Target lattice parameter a of Zr3VO8 (Pm-3m): determination of the required pressure

Sought is the pressure at which Zr3VO8 (Pm-3m) has a lattice parameter a of 5.0327 Å, within 0.0030 Å. Calculations with MACE-MPA-0 in MACE are used. Results can be obtained at 0, 2, 4 and 8 GPa and at no intermediate or additional settings.

The calculation at 0 GPa yields 5.0877 Å. It is known that pressure usually shortens the lattice parameters. With the current value too high, 4 GPa was therefore chosen next, and 5.0592 Å was obtained.

A linear estimate from the last two runs puts the target near 7.7 GPa. At 8 GPa, the closest setting available, 5.0329 Å is obtained. Since the target is reached within the tolerance, the search is complete.